# A search among crystals that contain bismuth for a crystal with a given formation energy

The formation energy of 13 crystals that contain bismuth is to be calculated with PBE in VASP, one candidate at a time, until one meets -0.9238 eV/atom within 0.0900 eV/atom. The candidates and their volumes per atom, known from earlier calculations, are listed below.

| candidate | structure | volume per atom (Å³) |
|---|---|---|
| Ti4MnBi2 | I4/mcm | 20.0 |
| Y4AlPd4Bi | P4/m | 22.3 |
| Al8Bi3Sb3P2 | P3m1 | 28.7 |
| Mg14SiBi | Amm2 | 22.7 |
| AlBi3O6 | Cm | 15.0 |
| KTi2BiO6 | Pmm2 | 14.0 |
| GaBiO4 | P3_121 | 16.9 |
| KZn4BiO3 | P-6m2 | 19.4 |
| Bi3Sb | Cm | 35.7 |
| AlIn4BiP4 | Cm | 27.5 |
| CsTi2BiO6 | P4/mmm | 12.8 |
| TlAuBi2 | P4/mmm | 27.8 |
| Y2GaSn2Bi | Amm2 | 26.8 |

The choice of candidates was guided by earlier results for crystals that contain bismuth, in which a larger volume per atom mostly came with a higher formation energy. We begin with Y2GaSn2Bi, which gives -0.5008 eV/atom. Since the result lies above the target, we turn to a crystal with a smaller volume per atom, namely Mg14SiBi (22.7 Å³), which yields 0.0200 eV/atom. Against the rule of thumb, the step to Mg14SiBi moved the result away from the target. The volume per atom is therefore not all that matters, and we carry on. With the result too high, the search moves to AlBi3O6, whose volume per atom of 15.0 Å³ is smaller, and obtains -1.5199 eV/atom. A linear estimate from the last two results places the target near a volume per atom of 18.0 Å³, so we take GaBiO4, the closest remaining candidate at 16.9 Å³, which yields -1.0409 eV/atom. The straight line through the last two points reaches the target at a volume per atom near 17.4 Å³, and KZn4BiO3, whose volume per atom of 19.4 Å³ is closest among those left, yields -0.8872 eV/atom. Its value matches the target of -0.9238 eV/atom within the tolerance, so this crystal is the one the search was looking for.